Adjusting biaxial strain in the (0001) plane to reach a set mean nearest-neighbour distance for In2AsP (R3m)

Calculations with PBE in VASP are used to find the biaxial strain in the (0001) plane at which the mean nearest-neighbour distance of In2AsP (R3m) equals 2.5931 Å to within 0.0020 Å. The available settings are limited to -1.5, 0, +1.5 and +3 %, and no runs are possible in between.

A first run at 0 % gives a value of 2.6075 Å. Status: the value is too high. It is known that stretching a crystal usually moves its atoms apart. Setting −1.5 % lies on the side this indicates, and its result is 2.5938 Å. The search ends here, since the result is close enough to the target. Total: two runs.